Search among crystals of space group C2/m for a given effective electron mass

Among 10 crystals of space group C2/m, the workflow seeks one with an effective electron mass within 0.01 mₑ of 0.21 mₑ, calculating the effective electron mass with PBE in GPAW for one candidate at a time. Crystal structures come from a prior relaxation with PBEsol. The minimum direct gap of every candidate is known from earlier calculations and is listed below.

```
candidate,minimum direct gap (eV)
Y2SiGeO7,4.6
TiZnO3,3.5
MgGeO3,3.0
Hf2In2O7,2.7
Lu2AlGaO6,3.7
YSc2Al3N6,0.7
Al2O3,5.0
In4GeO8,1.4
ZnSnO3,0.8
NaCu3S2,0.4
```

For crystals of space group C2/m, the effective electron mass is mostly larger where the minimum direct gap is larger, according to earlier results. The next candidate is chosen on this basis.

1. The search starts with MgGeO3, whose effective electron mass comes out as 0.35 mₑ.
2. This is too high, so the next candidate has a smaller minimum direct gap: Hf2In2O7, with 2.7 eV. It gives 0.47 mₑ.
3. For Hf2In2O7, the result moved the wrong way despite its minimum direct gap, so the rule of thumb is not exact. The search goes on. Since the value is too high, the next candidate is In4GeO8, whose minimum direct gap is smaller (1.4 eV). Result: 0.21 mₑ.

This crystal is the one sought, and the search ends.